Finding the biaxial strain in the (0001) plane that gives BaAlSiH (P3m1) a chosen band gap

This section finds the biaxial strain in the (0001) plane at which BaAlSiH (P3m1) has a band gap of 1.25 eV, within 0.01 eV. The runs use HSE06 in VASP. These calculations start from structures relaxed with PBEsol. The available runs are limited to -2.4, -1.6, -0.8 and 0 %.

The first setting is -0.8 %. It gives 1.20 eV. This is too low. One run does not show which way to go. So a second run is made at -1.6 %. It gives 1.25 eV. This lies close enough to the target of 1.25 eV. The search stops after two runs.